### ZnCdSnO4 (Pmc2_1): reaching a target minimum direct gap by varying the pressure

For ZnCdSnO4 (Pmc2_1), we look for the pressure that brings the minimum direct gap to 2.36 eV, allowing a tolerance of 0.03 eV. Each run is an HSE06 calculation in VASP 6.6.1. The crystal structures were not relaxed with the same method. That step had already been done with PBE. Keep in mind that runs are possible at 0, 4, 8 and 16 GPa and at no other settings.

The first run, at 0 GPa, gives 1.99 eV. Since the first run sat at an extreme setting and gave too low a value, only one direction is left to search. The next run used 8 GPa. It gave 2.43 eV. Since the target falls between the values at 0 GPa and 8 GPa, the next run is at 4 GPa, between these two settings. We obtain 2.30 eV. No available setting meets the target of 2.36 eV. It lies between the results for the neighbouring settings 4 GPa and 8 GPa, yet both miss it by more than the tolerance. The best we can offer is 4 GPa, which gives 2.30 eV, and a linear interpolation puts the target at roughly 5.8 GPa.